Setting the biaxial strain in the (0001) plane to obtain a given in-plane stress for CsVBr3 (P6_3/mmc)

Calculations with PBEsol in GPAW 26.7.0 locate the biaxial strain in the (0001) plane at which the in-plane stress of CsVBr3 (P6_3/mmc) comes to 0.5 GPa, accepting a deviation of 0.1 GPa. We compute this quantity only at -3, -1.5, +1.5 and +3 %.

Starting at +3 %, we obtain a value of 0.8 GPa. Because more stretching needs more tensile stress and the present value is too high, we choose +1.5 % as the next setting. It gives 0.5 GPa. This run satisfies the tolerance and completes the search.